## Strain along [0001] under uniaxial stress as a means of setting the mean nearest-neighbour distance of Na6BiSb (P-6m2)

Calculations with PBEsol in VASP 6.6.1 are used to locate the strain along [0001] under uniaxial stress at which the mean nearest-neighbour distance of Na6BiSb (P-6m2) reaches 3.1211 Å to within 0.0020 Å. Runs are limited to -1, 0, +1 and +2 %, and no intermediate settings are available.

The first run, at +1 %, gives 3.1344 Å.
Physically, stretching a crystal usually moves its atoms apart. As the value so far is too high, the next run was made with 0 %, which yields 3.1206 Å.
With this, the target of 3.1211 Å is met within the tolerance, and the search stops here.